Which of 12 crystals of two elements has a longitudinal speed of sound of 3.813 km/s, within 0.200 km/s? The longitudinal speed of sound is calculated with PET-OMat-S in UPET 0.3.1, one candidate at a time. From earlier calculations, the candidates have the following values of volume per atom:

```
candidate	structure	volume per atom (Å³)
CuPd3	Pmmm	14.53
MnAl	P4/mmm	13.29
YGa3	Cu3Au type	19.78
FeAu7	Fm-3m	17.43
FeAg3	Pmm2	16.54
Si3C	Imm2	15.14
PtSn	NiAs type	20.80
ZnPt	P4/mmm	14.62
BaGa2	P6/mmm	29.47
ScH2	fluorite	9.11
Cu5Ir3	Cmm2	13.11
Fe3Ni	Fm-3m	11.49
```

Earlier results for crystals of two elements show that those with a larger volume per atom mostly have a lower longitudinal speed of sound. This guides the choice among the candidates. The calculation for YGa3 comes first and yields 4.065 km/s. This is too high, so the next candidate has a larger volume per atom: PtSn, at 20.80 Å³. It gives 3.716 km/s. The result lies within the tolerance, so this crystal is the one sought. The search took two runs.